Using UPET 0.3.1 with PET-OMat-S, we search for the biaxial strain in the (001) plane at which Mn2AlAu (Pmmm) reaches a mean nearest-neighbour distance of 2.6720 Å, within 0.0008 Å. Calculations are available only at the following settings: -1.5, -0.75, 0, +0.75 and +1.5 %.

The search begins at +1.5 %, where the result is 2.6601 Å. Since the first run already sat at one end of the range of settings and its value was too low, the remaining candidates all lie on one side of it. Of these, +0.75 % comes next, and it gives 2.6675 Å. If we draw a straight line through the last two results, it meets the target near +0.29 %. We run at 0 %, the closest setting available, and obtain 2.6722 Å. This is within the tolerance of the target, so the search ends here.